To find the pressure at which the band gap of Al2GaN3 (P4/nmm) comes to 4.5 eV (within 0.1 eV), I did a series of DD-r2SCANH calculations with VASP 6.6.1. All structures had been relaxed beforehand with r2SCAN. For the setting itself, the options are limited to 0, 5, 10 and 20 GPa.

Starting at 0 GPa, the calculation gave 4.3 eV. After the first result came back too low at an end of the range, the search could only go one way. 10 GPa was next in line and returned 4.7 eV.

The last two runs, joined by a straight line, point to roughly 5.0 GPa. I used 5 GPa, the closest available, and it gave 4.5 eV. This lands close enough to the target of 4.5 eV, and the search ended after three runs.

I have put every run mentioned above into the table below, listed in the order they were carried out.

```
pressure (GPa)	band gap (eV)
0	4.3
10	4.7
5	4.5
```